### Finding the pressure that gives Y2SeO2 (I4/mmm) the wanted mean nearest-neighbour distance

To find the pressure that gives Y2SeO2 (I4/mmm) a mean nearest-neighbour distance of 2.40 Å (within 0.01 Å), I ran UPET with PET-OMat-S at several settings. Keep in mind that the settings are limited to 0, 1.5, 3 and 6 GPa.

The first run, at 0 GPa, gave 2.44 Å. The value is too high. From physics, pressure usually brings the atoms closer together. So the next run uses 1.5 GPa. The result is 2.43 Å. From the last two runs, a linear estimate gives roughly 6.0 GPa. So I ran 6 GPa, the nearest setting. That gave 2.40 Å. This lies within the tolerance of the target. The search took three runs.